Co2PBr (P-6m2): mean nearest-neighbour distance controlled by biaxial strain in the (0001) plane

We sought the biaxial strain in the (0001) plane at which the mean nearest-neighbour distance of Co2PBr (P-6m2) reaches 2.3458 Å within 0.0009 Å, using PBE calculations in VASP 6.6.1. Calculations are available only at the following settings: -1.5, -1, -0.5 and 0 %.

The first setting, -0.5 %, gives a value of 2.3483 Å. It is known that stretching a crystal usually moves its atoms apart. As the value so far was too high, the search moved to -1.5 %, where the result was 2.3390 Å. A linear estimate from the last two results places the target near -0.77 %. At the closest available setting, -1 %, we obtain 2.3436 Å. Between the neighbouring settings -1 % and -0.5 %, the computed values enclose the target of 2.3458 Å, yet both lie outside the tolerance. The best available result is therefore that of -1 %, 2.3436 Å. On linear interpolation, the target would be reached at approximately -0.77 %.